Task: find the share of Sc replaced by Y at which Sc2InN3 (P4/mmm) has a mean nearest-neighbour distance of 2.300 Å (tolerance 0.006 Å). Calculations are run with r2SCAN+rVV10 in the unnamed code. Runs are possible only at the following settings: 0, 12.5, 62.5, 87.5 and 100 %.

A first run at 87.5 % gives 2.364 Å.

Too high, but one run does not show which way to go. At 100 %, 2.373 Å is obtained.

Wrong direction. A run on the other side, at 62.5 %, gives 2.302 Å.

The result lies within the tolerance of the target, so the search was ended after three runs.